Calculations at the PET-OMat-S level in UPET 0.3.1 are used here to find at which pressure the mean nearest-neighbour distance of BiSe (rock salt) equals 3.0445 Å, within 0.0010 Å. The available settings are 0, 1, 2 and 3 GPa, and runs at settings in between are not possible.

The search begins at 0 GPa, which gives 3.0722 Å.

At present the value is too high. Physics tells us that pressure usually brings the atoms closer together, so 2 GPa comes next. Its result is 3.0537 Å.

The linear estimate through the last two points is about 3.0 GPa. At 3 GPa, the nearest setting available, the result is 3.0445 Å.

After three runs, 3 GPa gives 3.0445 Å, which is close enough to 3.0445 Å.